### Which biaxial strain in the (10-10) plane gives SiC (P6_3mc) the wanted density

At which biaxial strain in the (10-10) plane does the density of SiC (P6_3mc) reach 3.214 g/cm³, within 0.004 g/cm³? We answer this with PBE+D3(BJ) calculations in SIESTA. Runs are only possible at the settings -0.5, 0, +0.5 and +1 %.

At 0 %, the calculation gives 3.188 g/cm³. Stretching a crystal usually lowers its density. With the value so far too low, the search continues at −0.5 %, which yields 3.215 g/cm³. This meets the target of 3.214 g/cm³ within tolerance, and the search ends after two runs in total. By interpolation, the setting for exactly 3.214 g/cm³ is about −0.481 %.